**Screening crystals that contain selenium for a specified shear modulus**

Which of 14 crystals that contain selenium has a shear modulus of 13 GPa, to within 1 GPa? To answer this, the shear modulus is calculated with PET-OMat-S+D3(BJ) in UPET 0.3.1 for one candidate at a time. The volume per atom of each candidate is known from earlier calculations and is listed below.

\begin{tabular}{lrr}
\hline
candidate & structure & volume per atom (Å³) \\
\hline
Mg3HgSeS3 & P3m1 & 24.03 \\
W2Te3Se & P-6m2 & 23.21 \\
Cd3Te2Se & P3m1 & 32.63 \\
HfSeS & P3m1 & 22.95 \\
Bi4TeSe5 & Cm & 29.27 \\
Mg5PbTe2Se4 & Cm & 29.23 \\
Hf3SeS5 & P3m1 & 21.96 \\
Sc6Te7Se2 & C2/m & 27.68 \\
BiSbSe3 & C2/m & 27.40 \\
InBiSe3 & C2/m & 26.58 \\
MgSe & rock salt & 19.95 \\
ZnGa4CdSe8 & C2 & 24.66 \\
Mg3Zn3TeSe5 & P31m & 25.21 \\
BiSbTeSe2 & P2/m & 29.08 \\
\hline
\end{tabular}

For crystals that contain selenium, earlier results suggest that a larger volume per atom usually accompanies a lower shear modulus, and the candidates are chosen with this in mind.

1. The search begins with HfSeS, whose shear modulus is calculated to be 29 GPa.
2. To lower the result, the search moves to a larger volume per atom, selecting BiSbTeSe2 (29.08 Å³). The value obtained is 18 GPa.
3. A straight line through the preceding two results meets the target at a volume per atom of approximately 31.87 Å³. The candidate closest to this is Cd3Te2Se, with 32.63 Å³, and it yields 13 GPa.

The result matches the target of 13 GPa, so this crystal is the one sought.